Using r2SCAN in the unnamed code, I searched for the pressure at which NbB2 (P6/mmm) has a density of 6.912 g/cm³, to within 0.007 g/cm³. The available runs cover 0, 2, 4 and 6 GPa and nothing in between.

The first run, at 0 GPa, gives 6.867 g/cm³.

At this point the value was too low, and it is known that pressure raises the density. Following that, I tried 4 GPa, which gave 6.958 g/cm³.

From a straight line through the last two runs I expect the target near 2.0 GPa, so I go to 2 GPa, the closest available. The result is 6.913 g/cm³.

That is within the tolerance, so I ended the search here after three runs.